## Selecting among films with (100) faces by electron affinity

Among 14 films with (100) faces, one is sought whose electron affinity is 0.967 eV, within 0.200 eV. Each candidate is calculated in turn, using PBE0@PBE in GPAW. Before these calculations, the structures were relaxed with LDA.

For each candidate, the band gap is already known from earlier calculations. The following table gives these values.

```
candidate,crystal structure,film,band gap (eV)
ZrHfO4(100),Pmmn,5.3 Å,4.984
Al2InAs3(100),I-4m2,4.1 Å,2.965
CO2(100),P4_12_12,6.0 Å,7.663
InHO2(100),Pmn2_1,6.5 Å,4.333
Ga2InAs3(100),Imm2,6.1 Å,1.513
HfO2(100),P4_2/nmc,5.3 Å,4.826
HfGeO4(100),Cmmm,9.7 Å,3.303
SiGeO4(100),Pmn2_1,6.9 Å,3.852
ZnO(100),P4_2/mnm,5.6 Å,4.050
Li2Bi2Se3S(100),Imm2,8.4 Å,1.833
IrSbS(100),Pmn2_1,3.8 Å,1.401
ZnHgF4(100),Cmmm,14.0 Å,4.309
LiAgS(100),Cmcm,6.8 Å,3.740
AlGaO3(100),C2/m,11.5 Å,5.905
```

Earlier work on films with (100) faces gives a rule. A larger band gap mostly means a smaller electron affinity. The search follows this rule.

The first calculation is for LiAgS(100). Its electron affinity is 2.337 eV.

The value is too high. So the search moves to a larger band gap. The next candidate is ZrHfO4(100) (4.984 eV), which gives 1.070 eV.

The value is close enough to 0.967 eV. This crystal is therefore the answer.